# A wanted minimum direct gap and where to find it among crystals of space group Cmcm

Our task is to find, among 16 crystals of space group Cmcm, a crystal with a minimum direct gap of 3.168 eV, within 0.200 eV. Each candidate is calculated in turn with r2SCAN, using VASP.

Earlier calculations provide the formation energy for each of the candidates, and we collect these values in the table that follows.

| candidate | formation energy (eV/atom) |
|---|---|
| Na2CrO4 | -2.023 |
| TlGeI3 | -0.624 |
| ThCuAgS3 | -1.179 |
| LaCN2F | -1.963 |
| VAlO4 | -2.877 |
| CsLi2Cl3 | -2.136 |
| LiTaO3 | -2.769 |
| Ga2O3 | -1.835 |
| BiSbSe4 | -0.083 |
| BiCN2F | -0.585 |
| CsInCl2 | -1.544 |
| BiPO4 | -2.137 |
| CsLuCdS3 | -1.645 |
| SrPtS2O | -1.182 |
| VInO4 | -2.306 |
| SrBiIO2 | -2.087 |

Since earlier results for crystals of space group Cmcm mostly pair a higher formation energy with a smaller minimum direct gap, we can use the formation energy to steer the search among these candidates. The search opens with ThCuAgS3, whose calculated minimum direct gap is 2.099 eV. Since the value is too low, the search turns to a lower formation energy, choosing Ga2O3 (-1.835 eV/atom). It gives 2.245 eV. As the last result is too low, we pick VInO4, whose formation energy of -2.306 eV/atom is lower, and find 3.538 eV. By a linear estimate from the last two results, the target should lie at a formation energy of about -2.171 eV/atom. The candidate left that comes nearest is BiPO4, with -2.137 eV/atom, and its result is 4.635 eV. The result for BiPO4 moved away from the target, against the rule of thumb, so the formation energy is evidently not all that counts. We nevertheless continue the search. As the last result is too high, we pick LaCN2F, whose formation energy of -1.963 eV/atom is higher, and find 3.133 eV. With this result inside the tolerance, we have found the crystal we were looking for.